A search among films that contain oxygen for a prescribed surface energy

From a pool of 13 films that contain oxygen, one candidate at a time is calculated with rigid-ion Morse in LAMMPS 22 Jul 2025, with the goal of finding a surface energy of 1.87 J/m² to within 0.05 J/m². The table below gives the mean nearest-neighbour distance of each candidate, taken from previous calculations.

| candidate | crystal structure | film | mean nearest-neighbour distance (Å) |
|---|---|---|---|
| SiGeO4(010) | Cmmm | 15.5 Å | 1.79 |
| TiSnO4(010) | Cmmm | 10.1 Å | 1.95 |
| ScAlO3(001) | Pnma | 4.9 Å | 1.89 |
| MgTi2O5(001) | Cmcm | 14.8 Å | 1.86 |
| Ba2SnO4(001) | I4/mmm | 6.7 Å | 2.30 |
| Mg2Sn3O8(100) | C2/m | 14.8 Å | 2.00 |
| Sr2ZrSnO6(100) | I4/m | 11.6 Å | 2.13 |
| ScZnAlO4(11-20) | R3m | 6.4 Å | 1.88 |
| SnSiO4(100) | Pmn2_1 | 6.0 Å | 1.73 |
| LiCuO(110) | I4/mmm | 6.0 Å | 1.90 |
| MgO(10-10) | wurtzite | 14.3 Å | 1.96 |
| Sr2TiO4(001) | I4/mmm | 6.3 Å | 2.18 |
| Ba2TiO4(001) | I4/mmm | 6.7 Å | 2.23 |

Among films that contain oxygen, previous calculations show that a larger mean nearest-neighbour distance generally accompanies a lower surface energy. The selection is informed by this correlation.

1. For the first candidate, Ba2TiO4(001), the calculated surface energy is 0.63 J/m².
2. With the value too low, a smaller mean nearest-neighbour distance is sought, and ScZnAlO4(11-20) (1.88 Å) is selected. It returns 1.66 J/m².
3. A linear estimate from the last two results suggests that the target corresponds to a mean nearest-neighbour distance near 1.81 Å. The nearest remaining candidate is SiGeO4(010), with 1.79 Å, which yields 1.89 J/m².

As this matches the target within the tolerance, the crystal sought has been found and the search terminates.